At what shear strain between [110] and [001] is the minimum direct gap of ZnS (zinc blende) equal to 2.580 eV, within 0.008 eV? r2SCAN calculations in Quantum ESPRESSO give the answer. Atomic positions and cells were first relaxed with PBEsol. Runs are possible only at the following settings: 0, +1.5, +3 and +4.5 %.

First run: 0 %, result 2.730 eV. Starting at the extreme setting left a value that is too high. Every remaining setting lies on one side. The next run uses +1.5 % and gives 2.685 eV.

A straight line through the last two runs reaches the target at about +5.0 %. The nearest available setting is +4.5 %, which gives 2.575 eV. This meets the target of 2.580 eV within the tolerance, and the search ends after three runs.